# Finding the strain along [110] under uniaxial stress that gives MgSnTeSe (P4/mmm) the wanted transverse strain

The question here is at which strain along [110] under uniaxial stress the transverse strain of MgSnTeSe (P4/mmm) reaches -0.234 %, within 0.020 %. Calculations with PBE in GPAW 26.7.0 are used to answer it. Runs are possible at -1.5, -0.75, +0.75 and +1.5 % and at no other setting.

We start at +0.75 %, which gives -0.117 %. With the result too high, the choice of the next setting follows from the fact that a crystal that is stretched in one direction usually shrinks across it. Running +1.5 % gives -0.233 %. This is within the tolerance, so the search ends here after two runs.